The aim is to find the biaxial strain in the (10-10) plane that brings the strain normal to the plane of HfRhGe (P-62m) to -2.95 %, with a tolerance of 0.30 %. Runs were done with PET-OMat-S in UPET. It should be kept in mind that calculations are possible at -3, -1.5, +1.5 and +3 % and at no other settings.

The first run, at -1.5 %, gives 1.48 %. The value so far is too high. Since a crystal that is stretched in a plane usually gets thinner across it, the next run uses +1.5 %, which gives -1.48 %. A linear estimate from the last two runs puts the target at about +3.0 %. The closest setting available, +3 %, was used and gives -2.84 %. The target of -2.95 % is thus met within tolerance, and the search stops here.